# Determination of the biaxial strain in the (111) plane at which ZnTe (zinc blende) attains a target minimum direct gap

Calculations with PBEsol in VASP were used to establish the biaxial strain in the (111) plane at which ZnTe (zinc blende) attained a minimum direct gap of 1.040 eV, with a tolerance of 0.010 eV. The grid of settings comprised 0, +0.75, +1.5 and +2.25 % only.

The initial setting was 0 %, giving 1.235 eV. A value that was too high came from the first run, which used an extreme setting. The remaining settings all lay on one side, so +0.75 % was taken next, with a result of 1.135 eV.

From the last two points, a linear estimate put the target at roughly +1.46 %. The closest setting, +1.5 %, was used next and gave 1.040 eV. This was within the tolerance, and the search ended.